We look for a crystal among 10 crystals of space group Pm with a minimum direct gap of 2.062 eV. A result within 0.100 eV counts. Each candidate is calculated on its own with HSE06@PBE in GPAW. The relaxation of the structures was done beforehand, with r2SCAN.

We already know the mean atomic mass for all candidates. The table shows these values.

```
candidate    mean atomic mass (u)
Al3Ga2InP6                     43
Si2Ge3SnN8                     36
B2SbAs                         55
Zn2TeSe                        84
MgCd3S4                        61
MgZn3S4                        44
Hf2SiSnO8                      53
Al2In2SbAs3                    79
Be7HgTe8                       80
MgHg3S4                        94
```

Earlier results for crystals of space group Pm show a trend. Those with a higher mean atomic mass mostly have a smaller minimum direct gap. I used this to choose the next candidate.

For MgHg3S4, the first candidate, we get 1.172 eV. Since the result is too low, we look for a lower mean atomic mass. Be7HgTe8 has 80 u. Its result is 2.014 eV. This result is within the tolerance, so the search is over. This is the crystal we wanted.